### Required biaxial strain in its plane for a given minimum direct gap of MoS2 (single layer)

For MoS2 (single layer) I looked for the biaxial strain in its plane that gives a minimum direct gap of 1.801 eV, accepting a deviation of up to 0.030 eV. The calculations were done with GLLB-SC in GPAW. Before these calculations, all structures had been relaxed with r2SCAN. I can run the calculation at -1.2, 0, +1.2 and +2.4 % and at no other setting.

At 0 % the result is 2.245 eV. That is too high, and one run does not tell me which direction to go, so I tried -1.2 % next. It gives 2.447 eV. The straight line through the last two results meets the target at about +2.6 %. At +2.4 %, the closest setting, the result is 1.794 eV. This value is acceptable, and I stopped the search.